Tuning the mean nearest-neighbour distance of MgTi2O5 (Cmcm) by share of Ti replaced by Sn

We search for the share of Ti replaced by Sn at which the mean nearest-neighbour distance of MgTi2O5 (Cmcm) reaches 2.00 Å within 0.01 Å, computing each run with rigid-ion Morse in LAMMPS. Runs are possible only at 0, 25, 50, 75 and 100 %, and the search therefore stays within this set.

Starting at 75 %, we find 1.96 Å.

Too low. A single run gives no direction, so we add a run at 25 %, which yields 1.91 Å.

Since the last step worsens the result, we cross to 100 % and find 2.00 Å.

The result meets the target of 2.00 Å within the tolerance, so the search stops here.